The question is which of 11 films that contain tellurium has an electron affinity of 3.941 eV, within 0.030 eV. The electron affinity is calculated for one candidate at a time, with PBEsol in CP2K. The structures used here were not relaxed with the same method. Their relaxation had been done with PBE.

We already have the band gap of each candidate from earlier calculations. The values are as follows.

| candidate | crystal structure | film | band gap (eV) |
|---|---|---|---|
| Sc2GeTe4(100) | I-4m2 | 8.9 Å | 0.6 |
| CdHgTeS(11-20) | P3m1 | 8.9 Å | 1.0 |
| CdPbTe2(10-10) | R-3m | 7.8 Å | 0.7 |
| HgCdTe2(11-20) | R3m | 4.7 Å | 1.6 |
| Cd6Te5Se(10-10) | P31m | 20.8 Å | 0.9 |
| Sc2GeTe3Se(010) | Imm2 | 5.9 Å | 0.4 |
| LiInTe2(110) | I-42d | 6.9 Å | 1.6 |
| TeSe(100) | C2 | 11.0 Å | 0.6 |
| Al2TeC(11-20) | R3m | 7.3 Å | 0.8 |
| AlCuTe2(11-20) | R-3m | 4.0 Å | 1.9 |
| Cd5Te4Se(010) | R3m | 6.9 Å | 1.4 |

Within films that contain tellurium, crystals with a larger band gap mostly show a smaller electron affinity. This comes from earlier results. It guides which candidate we try. The first crystal tried is CdHgTeS(11-20). The result is 4.282 eV. The value is too high. We therefore choose a crystal with a larger band gap. That crystal is Cd5Te4Se(010), with 1.4 eV. It gives 3.938 eV. This crystal meets the target within the tolerance. No further candidates are needed.